Task: find the share of Rb replaced by K at which Rb2Pd3Te4 (Fddd) has a density of 5.59 g/cm³ (tolerance 0.02 g/cm³). Calculations are run with MACE-MPA-0 in MACE 0.3.16. Calculations can be carried out at 0, 25, 50, 75 and 100 % and at no other settings.

At 100 %, 5.48 g/cm³ is obtained. With the first value too low and the first setting already at the edge of the range, all remaining candidates lie on one side. The run at 50 % followed, giving 5.62 g/cm³. Bracketed by 50 % and 100 %, the target is next sought at 75 %: 5.54 g/cm³. No available setting reaches 5.59 g/cm³ within the tolerance. The target falls between the results at 50 % and 75 %, two neighbouring settings. Of these, 50 % is closer, with 5.62 g/cm³. A linear estimate between the two results places the target at about 59 %.